## Search over pressure for the target lattice parameter a of CS2 (rutile)

This search looks for the pressure at which the lattice parameter a of CS2 (rutile) comes to 5.039 Å, within 0.040 Å, using HSE06+D3 in VASP. The available runs cover 0, 1.5, 3 and 4.5 GPa and no other settings.

The search begins at 0 GPa, with a result of 5.446 Å. Because pressure usually shortens the lattice parameters, a result that is too high points to 1.5 GPa as the next setting. That run gives 5.018 Å. That is within the tolerance, which ends the search after two runs.